Target: a volume per atom of 16.259 Å³ for HgMo4Pb (C2/m), within 0.050 Å³. Setting to vary: pressure. Each value is calculated with PBEsol in GPAW. Only 0, 3, 6 and 12 GPa can be used as settings.

First run: 0 GPa. Result: 17.246 Å³. The current result is too high. We know that pressure lowers the volume per atom. So we move to 6 GPa. The result there is 16.724 Å³.

From the last two runs, a linear estimate gives about 11.3 GPa. The closest setting we can use is 12 GPa. This gives 16.285 Å³. This is within the tolerance. The search ends after three runs.